This search determines the biaxial strain in the (001) plane that brings the strain normal to the plane of Co3Ni3Pt2 (P-4m2) to -2.4 %, within 0.3 %. Calculations use EAM and are performed in LAMMPS. Runs are available only at the following settings: -2, -1, +1 and +2 %.

Run 1, at -1 %: 1.5 %. Because a crystal that is stretched in a plane usually gets thinner across it, and the value obtained so far is too high, the search moves to +1 %. This run gives -1.5 %. Assuming a linear dependence between the last two runs gives +1.6 %. The closest setting available, +2 %, yields -3.0 %. No available setting meets the tolerance. The target of -2.4 % falls between the results for +1 % and +2 %, which are adjacent settings. Closest result: -3.0 %, with +2 %. A straight line between the two results gives the target at approximately +1.6 %.

Runs, in chronological order:

| strain (%) | normal strain (%) |
|---|---|
| -1 | 1.5 |
| 1 | -1.5 |
| 2 | -3.0 |